Calculations with PBE in CP2K are run on 10 crystals that contain strontium in turn. The aim is a formation energy of -3.065 eV/atom. The tolerance is 0.040 eV/atom. The table below gives the known mean atomic mass of each candidate.

```
candidate          structure  mean atomic mass (u)
Sr2ZrHfO6               Pmm2                    54
Sr2ZrSnO6             P4/mbm                    48
SrHf7                   Pmm2                   167
SrCaZrTiO6               I-4                    36
BaSrNb2O6             P4/mmm                    51
BaSrTiPbO6                Cm                    58
SrZrO3      cubic perovskite                    45
SrTaSbO6               F-43m                    54
SrCaW2O8                 I-4                    52
SrZrAl2O6               Imm2                    33
```

The choice of candidates is guided by earlier results for crystals that contain strontium. In these, the formation energy is mostly higher when the mean atomic mass is higher. SrTaSbO6 is calculated first. It gives -2.298 eV/atom. Since the value is too high, the next crystal needs a lower mean atomic mass. SrZrAl2O6 has a mean atomic mass of 33 u. Its calculated value is -3.039 eV/atom. This is the crystal the search was looking for. It was found after two runs.